# A chosen minimum direct gap sought among crystals of space group P3m1 that contain selenium

It was to be found which of 13 crystals of space group P3m1 that contain selenium reaches a minimum direct gap of 1.9 eV, within 0.1 eV. For this, the candidates were calculated one at a time with r2SCAN, using GPAW. Earlier calculations have already provided the formation energy of every candidate. These values are listed here:

| candidate | formation energy (eV/atom) |
|---|---|
| Mg3Cd3Te5Se | -0.8425 |
| Cd2Hg2SeS3 | -0.5174 |
| Ca3SiSe | -0.9515 |
| Be2Hg2SeS3 | -0.5503 |
| BePb2SeS2 | -0.5735 |
| Mg8TeSe3S4 | -1.4904 |
| Cd5PbSe3S3 | -0.7163 |
| Cd6Te3Se2S | -0.6403 |
| Cd4TeSe3 | -0.6937 |
| Cd3SeS2 | -0.7921 |
| Mg3Zn2CdSe6 | -1.1244 |
| SnPb5TeSe5 | -0.5927 |
| Zn3HgSe4 | -0.6806 |

Among crystals of space group P3m1 that contain selenium, earlier results indicate that the minimum direct gap is mostly smaller where the formation energy is higher. This served as a guide in the search.

The search was started with Cd3SeS2, which gave 1.1 eV. Too low a result was obtained, and the next candidate, Mg3Zn2CdSe6, was picked for its lower formation energy of -1.1244 eV/atom. Its result is 1.9 eV. The target of 1.9 eV is met within the tolerance, so this crystal is the one that was sought.